The biaxial strain in the (010) plane at which NiCu4AgSn2 (Pm) reaches a given density

Goal: the biaxial strain in the (010) plane where NiCu4AgSn2 (Pm)'s density comes to 9.33 g/cm³, within 0.01 g/cm³. Calculations are done with PBEsol in VASP 6.6.1. The choice of setting is limited to -1, 0, +1 and +2 %.

The first run is at +1 %. It gives 9.43 g/cm³.

The value so far is too high. We know that stretching a crystal usually lowers its density. So the next setting is +2 %. It gives 9.33 g/cm³. The value lies within the tolerance, so we stop.